Using PBE in CP2K 2026.2, we determine the strain along [010] under uniaxial stress at which NbVW2 (P2/m) attains a transverse strain of 0.437 %, to within 0.080 %. We compute this quantity only at -2.4, -1.2, +1.2 and +2.4 %.

The first run, at -2.4 %, gives 0.868 %. The value so far is too high. Since a crystal that is stretched in one direction usually shrinks across it, the next run uses +1.2 %, which gives -0.424 %.

From a linear estimate, the target lies at about -1.2 %. The nearest setting we can use is -1.2 %, and it yields 0.432 %. This result lies within the tolerance, and the search ends.